# Search for a target transverse speed of sound among crystals of space group R32

The search seeks, among 13 crystals of space group R32, one with a transverse speed of sound of 3.698 km/s to within 0.090 km/s, calculating each candidate in turn with PET-OMat-S in UPET. Earlier calculations give the following volumes per atom for the candidates.

```
candidate  volume per atom (Å³)
AlFeO3                    9.640
Cr3Mo3Ge2                13.671
SiO2                     16.399
Co5Os                    11.153
Mn3Fe8Co                 10.277
V2Al3As3                 15.894
Ba3SrSi8                 25.333
Cr3Mo3Pb2                16.350
Cr3Ga2Mo3                13.746
Ag5Sn                    18.762
Ti3Al2Mo3                15.830
Sc5InN6                  13.853
GeO2                     19.371
```

In earlier results for crystals of space group R32, those with a larger volume per atom mostly showed a lower transverse speed of sound. Candidates are chosen with this in mind.

V2Al3As3 is taken first and gives 2.450 km/s. To raise the result, Mn3Fe8Co, with a smaller volume per atom of 10.277 Å³, is calculated next: 3.717 km/s. This crystal is therefore the one sought, and the search ends.